**Search of crystals of space group P4mm by formation energy**

The candidates are 10 crystals of space group P4mm. The goal is a formation energy of -3.17 eV/atom, within 0.10 eV/atom. We calculate the formation energy of one candidate after another, with SevenNet-0 in SevenNet. The mean atomic mass of each candidate is already known:

| candidate | mean atomic mass (u) |
|---|---|
| Sr2ZrTiO6 | 41 |
| BaCaZrTiO6 | 41 |
| Al5Ni3CuRh | 48 |
| BaZrNbPbO6 | 62 |
| NiRuSiGe | 65 |
| Al5Ni3CuRu | 48 |
| LiScZn4Ge4 | 60 |
| TaW2Mo | 161 |
| SrCaNbSnO6 | 44 |
| TiPbSe3 | 98 |

We choose by mean atomic mass. For crystals of space group P4mm, a higher mean atomic mass has mostly gone with a higher formation energy.

Start with Al5Ni3CuRh. The result is -0.67 eV/atom.

That is too high. So a crystal with a lower mean atomic mass is next: Sr2ZrTiO6, with 41 u. It gives -3.19 eV/atom.

The result meets -3.17 eV/atom. This is the crystal we sought, found after two runs.